Among 13 crystals of two elements, we looked for one with a linear thermal expansion coefficient at 300 K of 4.73 ×10⁻⁶/K, allowing 0.50 ×10⁻⁶/K, and evaluated the candidates one by one with PBEsol in VASP 6.6.1.

For each candidate the bulk modulus is already known from earlier calculations:

```
candidate,bulk modulus (GPa)
LaAs (rock salt),71.6
Sr2Si (Pnma),30.8
LaCu5 (P6/mmm),112.3
Si7Ge (P-43m),90.5
Cr3Sn (Pm-3n),218.1
Hf3Ti (Cu3Au type),109.7
Al2Pt (antifluorite),139.7
GaPd (P2_13),157.3
Ge5C (I-4m2),87.1
KBr (rock salt),15.5
TaW (CsCl type),265.4
NiS (R3m),144.8
ZrOs (CsCl type),228.7
```

Since crystals of two elements with a higher bulk modulus have mostly shown a smaller linear thermal expansion coefficient at 300 K in earlier results, the candidates are chosen with this in mind.

We started with Si7Ge, which gives 2.80 ×10⁻⁶/K.

This is too low, so we turned to a crystal with a lower bulk modulus: LaAs, whose bulk modulus is 71.6 GPa, gives 9.67 ×10⁻⁶/K.

A linear estimate from the last two results points to a bulk modulus of about 85.2 GPa. Among those left, Ge5C (87.1 GPa) is closest, with a result of 5.74 ×10⁻⁶/K.

Taken together, the results so far and the rule guiding the search place the wanted crystal at a bulk modulus between 87.1 GPa and 90.5 GPa, but none of the remaining untried candidates falls in that range. The closest result was that of Ge5C, at 5.74 ×10⁻⁶/K, so the search ends here after three runs without a match.